# Reaching a wanted strain normal to the plane in SiPbP2 (R3m) by adjusting the biaxial strain in the (0001) plane

Our aim is to find the biaxial strain in the (0001) plane at which SiPbP2 (R3m) has a strain normal to the plane of −0.230 %, within 0.040 %. To this end we carry out a series of PBE+D3(BJ) calculations in ABINIT. Here the choice is limited: a run can be performed at -1.6, -0.8, +0.8 and +1.6 %, and at no other setting.

Starting at +1.6 %, we obtain −0.500 %. To correct a value that is too low, we use the fact that a crystal that is stretched in a plane usually gets thinner across it. It points to +0.8 % as the next setting, for which we find −0.250 %. Since this is within the tolerance of the target, the search ends at this point.